A crystal with a set electron affinity, sought among films with (001) faces

The task is to find, among 12 films with (001) faces, a crystal whose electron affinity is 2.498 eV, with a tolerance of 0.200 eV. Each candidate is calculated in turn using r2SCAN in VASP. Previous calculations provide the band gap of each candidate, and the table below gathers them together.

```
candidate	crystal structure	film	band gap (eV)
SiGe2(001)	C2/c	16.2 Å, H-capped	1.05
ThGeO4(001)	I4_1/a	8.6 Å	4.50
SiGeO4(001)	P2/c	7.0 Å	3.56
Rb2CuBr2Cl2(001)	Cmce	7.1 Å	1.06
SnO2(001)	Pbcn	13.1 Å	1.09
MgO(001)	rock salt	4.2 Å	4.01
Pb3TeSe2(001)	Immm	13.2 Å	1.21
TlCl(001)	rock salt	12.7 Å	3.43
BaMoS4(001)	I4_1/a	12.2 Å	1.48
Na3SbS4(001)	I-43m	14.2 Å	2.55
PdF2(001)	rutile	3.5 Å	0.23
Na2Be2O3(001)	P2_1/c	7.4 Å	3.60
```

The choice is guided by earlier results for films with (001) faces, in which those with a larger band gap mostly have a smaller electron affinity.

For the first candidate, SnO2(001), the electron affinity comes out at 6.456 eV.

The result is above the target. We therefore move to a larger band gap and take ThGeO4(001) (4.50 eV), which gives 2.554 eV.

This crystal is therefore the one we were looking for, and no further candidates need checking.